Which of 10 crystals of space group P3m1 has a minimum direct gap of 3.0 eV, within 0.1 eV? The minimum direct gap is calculated with GLLB-SC in GPAW 26.7.0, one candidate at a time. All structures had first been relaxed, using r2SCAN. Each candidate comes with a known mean atomic mass, listed below.

| candidate | mean atomic mass (u) |
|---|---|
| MgSnPbS3 | 74.40 |
| ZnBeCdSe3 | 70.62 |
| MgCdS2 | 50.21 |
| Zn3HgTe4 | 113.39 |
| Si7GeC8 | 22.83 |
| MgBeSe2 | 47.81 |
| Zn4TeSeS2 | 66.53 |
| BaMg2AsP | 58.37 |
| AlInAsP | 61.92 |
| Cd3TeSe2 | 103.80 |

The choice is guided by earlier results for crystals of space group P3m1: where the mean atomic mass is higher, values of minimum direct gap are mostly lower.

For MgSnPbS3, the first candidate, the minimum direct gap is 1.1 eV. Too low. Moving to a lower mean atomic mass, the next candidate is MgBeSe2 (47.81 u), which yields 4.7 eV. A straight line through the last two results puts the target at a mean atomic mass of about 60.37 u. Of the crystals left, AlInAsP comes nearest (61.92 u), and it gives 2.2 eV. Linear estimate from the last two results: a mean atomic mass of about 57.40 u. Next is BaMg2AsP, nearest at 58.37 u, giving 3.0 eV. That meets the target of 3.0 eV, and the search stops after four runs.